Searching among crystals that contain rubidium for a chosen density

Among 10 crystals that contain rubidium, I looked for one with a density of 4.07 g/cm³ within 0.03 g/cm³, calculating the density with PET-OMAD-S in UPET 0.3.1 for one candidate at a time. The mean atomic mass of each candidate is already known and is listed in the table below.

| candidate | structure | mean atomic mass (u) |
|---|---|---|
| Rb2PtCl4 | P4/mmm | 72.5 |
| CsRb3F4 | Pm-3m | 58.2 |
| RbO | Immm | 50.7 |
| CsRb3Pd2C4 | Cm | 65.0 |
| RbKTiCl6 | F-43m | 42.8 |
| CsRbI2 | P4/mmm | 118.0 |
| RbLiSe | P4/nmm | 57.1 |
| Rb3I2Br | P4/mmm | 98.4 |
| RbHO | P2_1/m | 34.2 |
| RbAuO2 | Cmcm | 78.6 |

Earlier results for crystals that contain rubidium show that those with a higher mean atomic mass mostly have a higher density. I used this trend to guide the choice of candidates.

The first candidate was RbAuO2, for which I obtained a density of 6.04 g/cm³. The result lies above the target, which calls for a lower mean atomic mass. I took RbKTiCl6, at 42.8 u, and its calculation gave 2.70 g/cm³. Drawing a straight line through the two most recent points, I expect the target at a mean atomic mass of roughly 57.5 u. I therefore calculated RbLiSe, whose mean atomic mass of 57.1 u is the closest left, and obtained 3.68 g/cm³. A straight line through the last two results puts the target at a mean atomic mass of about 62.8 u. Of the remaining candidates, CsRb3Pd2C4 comes closest, at 65.0 u, and it gave 4.09 g/cm³. With this result inside the tolerance, I identified this crystal as the one sought.